Among 9 crystals of space group P3m1 that contain sulfur, I looked for one with a density of 5.03 g/cm³ within 0.10 g/cm³, calculating the density with r2SCAN+D3(BJ) in VASP 6.6.1 for one candidate at a time. The table below gives the known mean atomic mass of every candidate.

| candidate | mean atomic mass (u) |
|---|---|
| TaSnS4 | 71.32 |
| ReMoSe2S2 | 84.04 |
| TaPt2Se4S2 | 105.68 |
| Nb2Sn2SeS7 | 60.55 |
| ZrPtSe2S2 | 84.73 |
| Al2SeS | 41.25 |
| SiSnSe3S | 69.29 |
| Hf4PtSe8S2 | 107.00 |
| NbMo2Se3S3 | 68.66 |

Within crystals of space group P3m1 that contain sulfur, earlier calculations show that the density mostly rises together with the mean atomic mass, such that a higher mean atomic mass means a higher density. The search followed this trend.

The search opened with Al2SeS, which yielded 2.95 g/cm³.

Since the result is below the target, the next candidate was SiSnSe3S, with a higher mean atomic mass of 69.29 u. This gave 4.99 g/cm³.

This agrees with 5.03 g/cm³ within the tolerance, so no further candidates needed to be examined.